## Finding a target maximum zone-centre phonon frequency without LO shift among crystals that contain magnesium

Among 14 crystals that contain magnesium, I searched for a maximum zone-centre phonon frequency without LO shift of 166 cm⁻¹ within 20 cm⁻¹, running MACE-MPA-0 in MACE 0.3.16 for one candidate at a time. The table lists the volume per atom for each candidate, from previous calculations.

| candidate | structure | volume per atom (Å³) |
|---|---|---|
| MgAuP | Pnma | 17.8 |
| Mg2GeO4 | P-3m1 | 11.4 |
| Mg2Hf | cubic Laves | 21.5 |
| Mg4MnO5 | R-3m | 10.1 |
| MgCuO2 | P-6m2 | 11.2 |
| Mg2Zn2GeO5 | R3m | 13.1 |
| MgO2 | Pa-3 | 9.9 |
| Mg4SiSnO8 | I-4 | 12.9 |
| SrMg | CsCl type | 36.7 |
| MgCu6O4 | P6_3mc | 11.7 |
| MgSnPb4Te6 | P-3m1 | 33.5 |
| K2MgSiO4 | F-43m | 17.2 |
| Mg2ScAl3O8 | R-3m | 10.3 |
| MgHgS2 | R3m | 25.1 |

In crystals that contain magnesium, the volume per atom and maximum zone-centre phonon frequency without LO shift have mostly moved in opposite directions in earlier results: a larger volume per atom, a lower maximum zone-centre phonon frequency without LO shift. That is used to pick the next candidate.

The first run, for K2MgSiO4, gives 947 cm⁻¹.

That is above target. Next is SrMg, with a larger volume per atom of 36.7 Å³. Result: 158 cm⁻¹.

That is close enough to 166 cm⁻¹ to be within the tolerance, so this crystal is the one sought.